Using VASP with PBEsol, a series of runs is made to locate the biaxial strain in the (0001) plane at which the density of Si2GeSn (P3m1) matches 4.553 g/cm³ to within 0.010 g/cm³. Only the settings -4.5, -3, -1.5 and 0 % are available for these runs.

Starting at -3 % yields 4.517 g/cm³. It is known that stretching a crystal usually lowers its density. With the present value too low, the search therefore moves to -4.5 %, which returns 4.547 g/cm³. This is within tolerance of the target, so the search ends here.